### CdS (wurtzite): choice of pressure for a target volume per atom

Stillinger-Weber calculations in LAMMPS are used to find the pressure that gives CdS (wurtzite) a volume per atom of 23.4 Å³. A result within 0.1 Å³ counts as a match. The settings that can be computed are 0, 2, 4 and 6 GPa.

The search starts at 0 GPa. The result there is 24.8 Å³.

The value so far is too high. It is known that pressure lowers the volume per atom. The next setting is therefore 4 GPa. It gives 23.4 Å³.

The search ends here, after two runs. The result is within the tolerance.